Question: at which share of Si replaced by Sn does the density of Si3Ge3N8 (Pm) reach 4.227 g/cm³, within 0.060 g/cm³? We answer this with PBE calculations in VASP. Only the settings 0, 33.3, 66.7 and 100 % are available for runs.

The search begins at 66.7 %, with a result of 5.154 g/cm³. Too high so far. We do not yet know which way to move, so we test 100 %. This gives 5.484 g/cm³. The last step went the wrong way. The next run is on the other side, at 33.3 %. It gives 4.742 g/cm³. We moved in the right direction but fell short. So we go on to 0 %. The result is 4.230 g/cm³. That is within the tolerance of the target. The search ends here.